Which of 9 crystals of space group P3m1 that contain phosphorus has a Young's modulus of 93.5 GPa, within 5.0 GPa? I calculated the Young's modulus with PET-OMAD-S in UPET 0.3.1, one candidate at a time. Earlier calculations already give the mean nearest-neighbour distance of each candidate, and I have collected them in the table below.

| candidate | mean nearest-neighbour distance (Å) |
|---|---|
| Al4Ga2P5N | 2.25 |
| Ga6As5P | 2.42 |
| AlIn2BiP2 | 2.52 |
| Mg2BeAsP | 2.48 |
| AlGa3PN3 | 1.98 |
| In2BSb2P | 2.42 |
| AlGa2SbP2 | 2.40 |
| AlIn2SbP2 | 2.50 |
| B3AsPN | 1.80 |

Among crystals of space group P3m1 that contain phosphorus, earlier results suggest that a larger mean nearest-neighbour distance mostly goes with a lower Young's modulus. That gave me a way to choose.

First up is AlIn2BiP2, with a Young's modulus of 41.9 GPa. Since the value is too low, I chose AlGa2SbP2, with a mean nearest-neighbour distance of 2.40 Å, which is smaller. The result is 91.6 GPa. So this is the crystal the search was meant to find.